Target Fermi velocity of CdSnS2 (P4/mmm): scan in strain along [100] under uniaxial stress

For CdSnS2 (P4/mmm), the strain along [100] under uniaxial stress is varied until the Fermi velocity is within 0.004 ×10⁵ m/s of 6.886 ×10⁵ m/s. All runs use r2SCAN in GPAW. The data set contains runs at 0, +1, +2 and +3 % and at no other settings.

Starting value: 6.896 ×10⁵ m/s at 0 %. The search started at an end of the setting range. That run gave a value above the target, so the remaining candidates all lie on one side of it. +2 % is next and gives 6.842 ×10⁵ m/s.

Since the target is bracketed by 0 % and +2 %, +1 % is tried next. It gives 6.885 ×10⁵ m/s. This is within the tolerance, and the search ends. An exact value of 6.886 ×10⁵ m/s corresponds, by interpolation, to about +0.91 %.